### Biaxial strain in the (0001) plane as a control on the mean nearest-neighbour distance of PtSe2 (CdI2 type)

We ask at which biaxial strain in the (0001) plane the mean nearest-neighbour distance of PtSe2 (CdI2 type) reaches 2.5403 Å, within 0.0010 Å, and answer this with calculations using PBE+D3(BJ) in GPAW 26.7.0. Only the settings 0, +0.8, +1.6 and +2.4 % enter the calculations, so the answer must come from among them.

A first run at 0 % returns 2.5266 Å.

The search now has a value that is too low. Because stretching a crystal usually moves its atoms apart, it turns to +0.8 %, and this run produces 2.5332 Å.

The two most recent runs define a straight line that meets the target at about +1.66 %. The run at +1.6 %, the nearest available setting, gives 2.5403 Å.

This is within the tolerance of the target value, so the search ends.

The following table collects each run in turn, from first to last.

```
strain (%)  mean nearest-neighbour distance (Å)
0                                        2.5266
0.8                                      2.5332
1.6                                      2.5403
```